## Data on MoSe2 (single layer): biaxial strain in its plane and the resulting mean nearest-neighbour distance

The mean nearest-neighbour distance of MoSe2 (single layer) is to be brought to 2.523 Å, within 0.001 Å, by adjusting the biaxial strain in its plane. Each setting is calculated with PBEsol using CP2K. Calculations are available only at the following settings: -2, -1, 0, +1 and +2 %.

A first calculation at 0 % gives 2.534 Å. Because stretching a crystal usually moves its atoms apart, a value that is too high points the search towards -1 %, where the result is 2.528 Å. The last two runs, joined by a straight line, point to about -1.8 %. The nearest setting that can be used is -2 %, giving 2.522 Å. This value is acceptable, being within the tolerance, and the search concludes with three runs in all.